**Selection among crystals that contain zinc by bulk modulus**

Among 12 crystals that contain zinc, we seek a crystal whose bulk modulus equals 25.5 GPa to within 6.0 GPa. Candidates are calculated one after the other with PET-OMat-S+D3(BJ), using UPET.

Values of the mean nearest-neighbour distance are available for every candidate from prior calculations. They are given in the table.

```json
[
  {"candidate": "Zn4P2IBr", "structure": "P3m1", "mean nearest-neighbour distance (Å)": 2.39},
  {"candidate": "MgZnBr3Cl", "structure": "P-1", "mean nearest-neighbour distance (Å)": 2.58},
  {"candidate": "Mg3ZnO4", "structure": "P4/mmm", "mean nearest-neighbour distance (Å)": 2.11},
  {"candidate": "ZnAlCuSe3", "structure": "Cm", "mean nearest-neighbour distance (Å)": 2.39},
  {"candidate": "ZnHgS2", "structure": "P3m1", "mean nearest-neighbour distance (Å)": 2.38},
  {"candidate": "ZnCdCl4", "structure": "P2/m", "mean nearest-neighbour distance (Å)": 2.51},
  {"candidate": "Sc2Zn2S5", "structure": "P-3m1", "mean nearest-neighbour distance (Å)": 2.50},
  {"candidate": "Zn3CdO4", "structure": "P-4m2", "mean nearest-neighbour distance (Å)": 2.02},
  {"candidate": "MgZn2Cd3Hg2Te8", "structure": "C2", "mean nearest-neighbour distance (Å)": 2.71},
  {"candidate": "Mg3ZnO4", "structure": "R-3m", "mean nearest-neighbour distance (Å)": 2.11},
  {"candidate": "Zn2Hg2TeSe2S", "structure": "P3m1", "mean nearest-neighbour distance (Å)": 2.50},
  {"candidate": "Zn4Te2SeS", "structure": "Pm", "mean nearest-neighbour distance (Å)": 2.44}
]
```

Earlier results for crystals that contain zinc show that those with a larger mean nearest-neighbour distance mostly have a lower bulk modulus. This guides the choice of the next candidate.

Zn3CdO4 is calculated first and gives 124.1 GPa. The value lies above the target. Choosing a larger mean nearest-neighbour distance, the next candidate is Zn4Te2SeS at 2.44 Å, giving 53.6 GPa. Joining the two most recent results by a straight line indicates a mean nearest-neighbour distance of about 2.61 Å. Among those left, MgZnBr3Cl (2.58 Å) lies nearest and gives 23.3 GPa. Since this crystal matches the target of 25.5 GPa, the search concludes with it.